The goal is to find the strain along [001] under uniaxial stress at which the transverse strain for YSc2InN4 (P2/m) comes to −0.093 %, within 0.020 %. I ran PBEsol calculations in SIESTA at several settings. The calculations can only be done at -1, -0.5, +0.5 and +1 %. Any answer has to come from that set.

The first run, at +1 %, gives −0.209 %. As the value is too low and a crystal that is stretched in one direction usually shrinks across it, the search shifts to −0.5 %. That run gave 0.118 %.

A straight-line fit to the last two runs points to about +0.47 %. The nearest setting is +0.5 %, with a result of −0.107 %. That's within the tolerance, so the search is done.